In this exercise, the biaxial strain in the (10-10) plane is varied until the maximum zone-centre phonon frequency without LO shift of GaInAs2 (P3m1) equals 236 cm⁻¹ within 1 cm⁻¹. The values are calculated with PBE using VASP. Calculations are available only at the following settings: -3, -2, -1 and 0 %.

The calculation at 0 %, our starting point, gives 233 cm⁻¹.

The first run was placed at one end of the range of settings, and its result came out too low. Only settings on one side are left to try, so the search moves to -1 %, which gives 238 cm⁻¹. The settings -1 % and 0 % are neighbours, and their results bracket the target of 236 cm⁻¹. Neither result, however, lies within the tolerance. The closer of the two is -1 %, with 238 cm⁻¹. A straight line between the two results reaches the target at about -0.6 %.